The aim is to identify, from 13 single layers, a crystal whose ionisation energy equals 5.595 eV with a tolerance of 0.070 eV. Candidates are calculated one after another with PBEsol in GPAW. For each candidate, the band gap is already available from earlier calculations and is reported below.

```
candidate     band gap (eV)
Bi2Sb4Te3Se6          0.711
InGeBiSe4             0.724
CdGeBr6               1.558
PtO2                  1.709
Ga7InSe8              1.958
WMo2Te2S4             1.473
Hf2Pt2Se3S5           0.882
GaIn5Te3Se3           1.553
GeBr2                 2.218
MgCdBr4               3.427
SiGe10P12C            1.208
CdBiClO2              3.180
Al3GaTe4              1.379
```

In the case of single layers, earlier work shows that a larger band gap is largely associated with a higher ionisation energy, and the search is steered accordingly.

1. We begin with GeBr2, for which the ionisation energy is 6.370 eV.
2. Since the result lies above the target, the next candidate should have a smaller band gap. The choice is Al3GaTe4 (1.379 eV), giving 4.892 eV.
3. A linear estimate based on the two latest results gives a band gap of about 1.778 eV. The closest remaining crystal, PtO2 (1.709 eV), yields 6.891 eV.
4. Joining the two most recent results with a straight line indicates a band gap of roughly 1.495 eV. WMo2Te2S4, at 1.473 eV, is the closest remaining choice and returns 5.223 eV.
5. The last two results, joined by a straight line, point to a band gap of about 1.526 eV. Among the candidates left, GaIn5Te3Se3 is nearest, with 1.553 eV, and gives 5.620 eV.

As this matches the target within the tolerance, the crystal sought has been found and the search terminates.